## On the strain along [0001] under uniaxial stress required for a prescribed volume per atom of Sn2TeSeS2 (P3m1)

For Sn2TeSeS2 (P3m1), the strain along [0001] under uniaxial stress is sought at which the volume per atom comes to 24.864 Å³, with a tolerance of 0.010 Å³. The runs are PBE+D3(BJ) calculations performed in GPAW. Within the present scheme, calculations are possible exclusively at -1.5, -1, -0.5 and 0 %.

The search begins at -0.5 %, where the value is 24.952 Å³. The current value is too high. It is known that stretching a crystal usually gives it more volume. The search therefore moves to -1 %, which yields 24.861 Å³. The result is within the tolerance, so the search is complete after two runs.